Here we search 11 crystals of space group R-3m that contain nitrogen for one with a shear modulus of 109.27 GPa, accepting a deviation of 4.00 GPa. The calculations, made one candidate at a time, use MACE-MPA-0 in MACE 0.3.16. The table below lists the formation energy of each candidate, as known from earlier calculations.

```
candidate,formation energy (eV/atom)
AlIn4N5,0.03
ZrHf4N5,-1.81
MgTl2N2,0.26
NbAlN2,-0.99
Hf5SnN8,-1.32
Zr2W3N5,-0.67
Zr2TiNb2N5,-1.43
Hf4NbN5,-1.67
Cr4MoN5,-0.35
Ti4AlN5,-1.63
Zr6NbN7,-1.64
```

It helps to know a trend seen in earlier results for crystals of space group R-3m that contain nitrogen: a higher formation energy usually comes with a lower shear modulus. We rely on this trend when picking candidates.

1. A first calculation is made for Zr2W3N5. The result is 50.21 GPa.
2. Since the value is too low, the next candidate should have a lower formation energy. We take Hf4NbN5 (-1.67 eV/atom) and find 123.12 GPa.
3. A straight line through the last two results places the target at a formation energy of about -1.48 eV/atom. Of the remaining candidates, Zr2TiNb2N5 comes nearest, with -1.43 eV/atom, and it gives 109.75 GPa.

This crystal meets the target within the tolerance, which concludes the search.